Finding a crystal with a chosen formation energy among crystals that contain gallium

Among 12 crystals that contain gallium, a crystal is sought whose formation energy is -0.402 eV/atom, within 0.030 eV/atom. Each candidate is calculated in turn with PBE, using SIESTA. Values of volume per atom from prior calculations are available for all candidates:

| candidate | structure | volume per atom (Å³) |
|---|---|---|
| Al2Ga5As5P2 | R3m | 23.333 |
| GaInN2 | Cm | 13.958 |
| GaHO2 | Pmn2_1 | 8.229 |
| GaInP2 | P-4m2 | 23.923 |
| Ga3In4AsP6 | R3m | 24.907 |
| Al2GaNi4Ge | P4/mmm | 12.412 |
| AlGaAu2S4 | I-4 | 21.991 |
| GaBSb2 | R3m | 24.408 |
| Ga4In4SbAs5P2 | Fmm2 | 26.922 |
| GaCd2AgO4 | P2/m | 12.945 |
| Hf4ZnAl2Ga4Ag | P-1 | 17.316 |
| SrGa2In2 | Imm2 | 26.398 |

The choice is guided by earlier results for crystals that contain gallium: in these, a larger volume per atom mostly accompanies a higher formation energy.

First, Hf4ZnAl2Ga4Ag is calculated, giving -0.355 eV/atom.

This is too high, so a crystal with a smaller volume per atom is taken next: GaInN2, whose volume per atom is 13.958 Å³. It gives -0.281 eV/atom.

With GaInN2, the value moved the wrong way, despite the guide. The volume per atom does not account for everything, and further candidates are calculated. As the value is above the target, Al2GaNi4Ge is tried next, having a smaller volume per atom (12.412 Å³). It yields -0.409 eV/atom.

With the target at -0.402 eV/atom, this result is close enough, and the search concludes with this crystal.